A crystal with the wanted effective hole mass among crystals that contain aluminium

Goal: among 12 crystals that contain aluminium, find one with an effective hole mass of 0.44 mₑ (tolerance 0.02 mₑ). Each candidate is calculated separately in VASP at the HSE06 level.

Earlier calculations give the band gap of each candidate:

| candidate | band gap (eV) |
|---|---|
| AlGa3Ag4Te8 (C2) | 1.346 |
| AlCuTe2 (I-42d) | 2.196 |
| Al3GaSb3P (R3m) | 1.028 |
| AlAgTe2 (I-42d) | 2.074 |
| ScAlGa2O6 (C2/m) | 3.618 |
| Al4SeC2S (I-4) | 2.295 |
| Al6SbAs4P (P3m1) | 1.213 |
| Al2InSi3C3N3 (P31m) | 4.096 |
| MgZn2Al3Sb3Te3 (Cm) | 2.183 |
| AlCd2CuSe4 (I-4) | 1.649 |
| GaAlSb2 (P3m1) | 0.922 |
| AlAuS2 (R-3m) | 2.511 |

Among crystals that contain aluminium, a larger band gap mostly goes with a larger effective hole mass, according to earlier results. The choice follows this.

Beginning with GaAlSb2 gives 0.16 mₑ.

The result lies below the target. The next candidate therefore has a larger band gap: AlAgTe2, at 2.074 eV, which gives 0.33 mₑ.

Drawing a straight line through the two latest points gives a band gap of roughly 2.819 eV. AlAuS2, with 2.511 eV, is nearest and yields 0.58 mₑ.

Linear estimate: target at a band gap near 2.266 eV. Of the remaining candidates, Al4SeC2S at 2.295 eV comes closest. Result: 0.45 mₑ.

It meets the target of 0.44 mₑ. This is the crystal sought.